# Picking a crystal by its change in volume per atom from point defects in crystals that contain arsenic

Here we have 10 point defects in crystals that contain arsenic, and we look for one with a change in volume per atom of 1.9 %, within 0.1 %. The change in volume per atom is calculated for one candidate at a time with GFN1-xTB in tblite. Earlier calculations give us the distance to the site's neighbours of every candidate, listed here:

| candidate | crystal structure | defect | mean distance to neighbours (Å) |
|---|---|---|---|
| In6AsP5 | Cm | Se-doped, cell of 24 atoms | 2.6900 |
| Ga6SbAs5 | P31m | Si-doped, cell of 36 atoms | 2.3808 |
| Ga2In3As5 | I-4m2 | 20% Te | 2.8797 |
| Al5GaAs2P4 | Cm | Sb-doped, cell of 36 atoms | 2.5966 |
| Al3Ga4As5P2 | R3m | In-doped, cell of 42 atoms | 2.6443 |
| In2AsP | P-4m2 | 12.5% Sn | 2.7656 |
| GaAlAs2 | Cm | Hg-doped, cell of 24 atoms | 2.6625 |
| In3AsP2 | P3m1 | Sb-doped, cell of 24 atoms | 2.7819 |
| In6As5P | P3m1 | Se-doped, cell of 48 atoms | 2.6830 |
| Al5As2P3 | I-4m2 | Zn-doped, cell of 50 atoms | 2.5443 |

For point defects in crystals that contain arsenic, a larger distance to the site's neighbours mostly goes with a larger change in volume per atom, as earlier results show. That helps us decide which candidate to try.

First we calculate In-doped Al3Ga4As5P2 and get a change in volume per atom of 0.3 %. The value is below the target. We move to a larger distance to the site's neighbours and pick Sb-doped In3AsP2, with 2.7819 Å, which gives 1.8 %. So the answer is Sb-doped In3AsP2, with a value of 1.8 %. That took two runs in all.